# Lattice parameter c of La4Y2O9 (C2/m) as a function of pressure

At what pressure does the lattice parameter c of La4Y2O9 (C2/m) reach 8.78 Å, within 0.02 Å? Calculations with PBEsol in VASP 6.6.1 are used to answer this. Calculations are available only at 0, 5, 10 and 15 GPa.

The first run, at 0 GPa, gives 8.89 Å.

The value so far is too high. Since pressure usually shortens the lattice parameters, the next setting is 5 GPa, which gives 8.77 Å.

With this result inside the tolerance, the search is complete after two runs.